The aim is to find the share of Ga replaced by Al that brings the band gap of GaInTeSe (single layer) to 1.306 eV within 0.005 eV, using HSE06 calculations performed in VASP. The calculations used structures previously relaxed with PBEsol. The available runs are restricted to the settings 0, 33.3, 66.7 and 100 %.

A first calculation at 100 % gives 1.360 eV. Because the initial run was made at the extreme setting and its value was too high, the search could continue in one direction only. At 33.3 % the value is 1.273 eV. The last two results, joined by a straight line, reach the target at roughly 59 %. At 66.7 %, the nearest available setting, the result is 1.303 eV. The result agrees with the target of 1.306 eV within the tolerance, so no further run is needed.